At which biaxial strain in the (0001) plane does the minimum direct gap of LaGaO3 (R-3c) come to 3.58 eV, within 0.04 eV? We answer this with PBEsol calculations in the unnamed code. Runs are available at 0, +1.2, +2.4 and +3.6 % and at no other setting.

The first run, at 0 %, gives 3.84 eV. With the first run at an end setting already too high, the search continues in the one direction left open. It tries +2.4 % and obtains 3.29 eV.

The linear estimate from the last two runs points to about +1.1 %, so we run at +1.2 %, the closest available setting. It yields 3.56 eV. The result lies within the tolerance, which ends the search after three runs.